### The Debye temperature of crystals of four elements: a targeted search

Which of 16 crystals of four elements has a Debye temperature of 258.14 K, within 20.00 K? The candidates are calculated one by one with SevenNet-0 in SevenNet 0.13.0. For all candidates, the mean atomic mass is available beforehand. The values are as follows.

```
candidate,structure,mean atomic mass (u)
Zr2SiGeO8,I-4m2,34
Cd8Te4SeS3,P3m1,99
MgZn6CdS8,P-42m,49
LuFeAg2O4,C2/m,64
PtPb3Te2Se2,Pm,154
InCuAgRh,Pmmm,97
Sr2ZrPbO6,P4mm,57
ZrTaCN,R-3m,75
BaHfAl2O6,P4/mmm,47
Mg2Sc3GaO8,R-3m,27
Al8NiCuIr2,C222,60
InNiCuPd,Pmmm,86
ScGa2InO6,P3m1,40
HfSi2GeO8,P-1,36
CuPb3Te2Se2,Pm,137
Ba2LiAlO4,P4/mmm,47
```

In earlier results for crystals of four elements, the mean atomic mass and the Debye temperature mostly move in opposite directions: a higher mean atomic mass goes with a lower Debye temperature. This is used to select candidates.

The first candidate is PtPb3Te2Se2, whose Debye temperature comes out as 127.06 K. With the value too low, CuPb3Te2Se2 is chosen next for its lower mean atomic mass of 137 u. Its result is 145.66 K. A straight line through the last two results puts the target at a mean atomic mass of about 34 u. Of those left, Zr2SiGeO8 comes nearest (34 u), and it gives 600.54 K. A straight line through the last two results puts the target at a mean atomic mass of about 112 u. Cd8Te4SeS3 comes nearest among those left, at 99 u. It gives 146.14 K. A straight line through the last two results puts the target at a mean atomic mass of about 83 u. Of the remaining candidates, InNiCuPd comes nearest (86 u), and it gives 247.14 K. This identifies the crystal sought, after five runs.